Which of 9 crystals that contain gallium has a maximum zone-centre phonon frequency without LO shift of 1055 cm⁻¹, within 20 cm⁻¹? Calculations with SevenNet-l3i5 in SevenNet answer this, one candidate at a time. Each candidate's mean atomic mass is known beforehand, as the following table shows.

```
candidate   structure  mean atomic mass (u)
Al2GaSb2As         Cm                    74
GaIn2As3         Imm2                    87
GaInSe2          I222                    86
Al2Ga3AsP4       Imm2                    46
GaBiO3           R-3c                    65
GdGa2InO6          Cm                    51
YGaBN3           P3m1                    35
ZnGa2Ir2       I4/mmm                   118
GaSnCl5          Immm                    52
```

Earlier results for crystals that contain gallium show that those with a higher mean atomic mass mostly have a lower maximum zone-centre phonon frequency without LO shift. This guides the choice among the candidates.

The search starts with Al2Ga3AsP4, and the result is 399 cm⁻¹. Since the result falls short of the target, we turn to a lower mean atomic mass and take YGaBN3, with 35 u, which gives 1048 cm⁻¹. The value lies within the tolerance, so this is the crystal the search was meant to find.